The task is to find, among 10 films with (100) faces that contain oxygen, a crystal with an ionisation energy of 8.33 eV within 0.10 eV. We use r2SCAN in VASP and treat the candidates one by one.

Previous calculations provide the mean nearest-neighbour distance of all candidates, and the following table summarizes them.

| candidate | crystal structure | film | mean nearest-neighbour distance (Å) |
|---|---|---|---|
| GeO2(100) | rutile | 8.9 Å | 1.848 |
| ZrGeO4(100) | Cmmm | 9.8 Å | 1.905 |
| CO2(100) | P4_12_12 | 4.0 Å | 1.243 |
| CuBiSeO(100) | P4/nmm | 9.7 Å | 2.297 |
| CaLaAlO4(100) | I4mm | 7.4 Å | 2.012 |
| GeSnO4(100) | P-42_1m | 6.9 Å | 1.884 |
| ZrSiGe2O8(100) | Cmmm | 9.3 Å | 1.830 |
| ZrSeO(100) | P4/nmm | 9.1 Å | 2.358 |
| ZrO2(100) | Pca2_1 | 10.5 Å | 2.034 |
| TiGeO4(100) | I-4m2 | 3.7 Å | 1.824 |

The choice of the next candidate follows a trend seen in earlier results for films with (100) faces that contain oxygen: a larger mean nearest-neighbour distance mostly comes with a lower ionisation energy.

The first candidate is ZrGeO4(100), and its ionisation energy comes out as 7.89 eV. Too low a value calls for a smaller mean nearest-neighbour distance. With 1.824 Å, TiGeO4(100) fits, and its calculation yields 8.49 eV. A straight line through the last two results puts the target at a mean nearest-neighbour distance of about 1.846 Å. Among the remaining candidates, GeO2(100) comes nearest (1.848 Å), and it gives 8.86 eV. Here GeO2(100) departs from the expected trend and moves away from the target, so more than the mean nearest-neighbour distance matters. The search continues. We are above the target and move to GeSnO4(100), whose mean nearest-neighbour distance of 1.884 Å is larger. This gives 8.37 eV. This is the crystal the search looks for, and the search ends after four runs.